## Finding the biaxial strain in the (100) plane that sets the in-plane stress of SnSiO4 (Cmmm)

This search finds the biaxial strain in the (100) plane for which the in-plane stress of SnSiO4 (Cmmm) equals -7.19 GPa within 0.70 GPa. Calculations: rigid-ion Morse, LAMMPS 22 Jul 2025. The available settings are -1.6, -0.8, +0.8 and +1.6 %. No other settings can be run.

We start at +0.8 %. The result is 3.21 GPa.

So far the result is too high. We know that more stretching needs more tensile stress. This points to -0.8 %, which gives -3.42 GPa.

A linear estimate from the last two runs points to about -1.71 %. We run the nearest setting, -1.6 %, and get -7.06 GPa.

The value is close enough. The search ends after three runs.